Identification of a crystal with a target density among crystals that contain zirconium

Which of the 10 crystals that contain zirconium has a density of 8.4 g/cm³? A result within 0.2 g/cm³ is accepted, and the density is obtained for each candidate separately from WC calculations in SIESTA.

The following table gives the known mean atomic mass of every candidate.

| candidate | structure | mean atomic mass (u) |
|---|---|---|
| Zr2TiGeO8 | Pmmm | 35.91 |
| ZrRu | CsCl type | 96.15 |
| Zr2TiPb3O9 | Cmmm | 66.39 |
| ZrTaSi2 | P2_1/m | 82.09 |
| ZrPtSn2Se8 | C2/m | 96.29 |
| ZrP2 | P6/mmm | 51.06 |
| ZrWN2 | P-3m1 | 75.77 |
| Ba2ZrO4 | I4/mmm | 61.41 |
| Ba2ZrTiO6 | Amm2 | 50.97 |
| ZrWTe8 | P422 | 129.59 |

The selection is guided by earlier results for crystals that contain zirconium, in which a higher mean atomic mass mostly accompanies a higher density. The first candidate is Ba2ZrTiO6, and its density is found to be 6.2 g/cm³. Since the result falls short of the target, the next candidate should have a higher mean atomic mass. ZrTaSi2 is chosen (82.09 u), and 8.4 g/cm³ is obtained. Since the target of 8.4 g/cm³ is met within the tolerance, this crystal is taken as the answer.